The question is which thickness of a film with (11-20) faces brings the maximum atomic spin moment of CoCu (WC type) to 1.986 μB, with a tolerance of 0.005 μB. It is answered with PW91 calculations in SIESTA. Results can be obtained for 3.7, 4.9, 6.1 and 7.4 Å, and for no setting in between or beyond.

The initial run is at 4.9 Å. It gives 1.934 μB. Since the result is too low and the direction of change is unknown from one point, a run at 3.7 Å is added. It yields 1.988 μB. This run is within the tolerance. No further settings are tried.